Here is our question. Which of 10 crystals that contain scandium has a minimum direct gap of 2.26 eV, within 0.10 eV? We calculate the minimum direct gap for one candidate at a time, using LDA in VASP.

Before we start, let us look at what is known. Earlier calculations provide the formation energy of each candidate. The table lists them.

| candidate | structure | formation energy (eV/atom) |
|---|---|---|
| ScAl2GaO6 | R3 | -3.26 |
| Sc2InN3 | I4/mmm | -1.51 |
| Sr2ScNbO6 | Amm2 | -3.49 |
| Sc4GaN5 | C2/m | -1.89 |
| Sc2GaN3 | I4/mmm | -1.61 |
| ScAlO3 | C2/m | -3.62 |
| YScGa2N4 | P2/m | -1.19 |
| Y6ScGaN8 | C2/m | -1.84 |
| Sc3GaIn2N6 | C2/m | -1.14 |
| Sc2GaInO6 | P-3m1 | -2.84 |

Earlier work on crystals that contain scandium gives us a hint. If the formation energy is higher, the minimum direct gap is mostly smaller. We follow this hint when choosing.

1. We start with Sc2GaN3. The calculation gives 0.28 eV.
2. The result is below what we want. We turn to Sc2GaInO6, which has a lower formation energy of -2.84 eV/atom. Its calculation gives 2.29 eV.

Here we have found the crystal we were looking for. No more candidates need checking.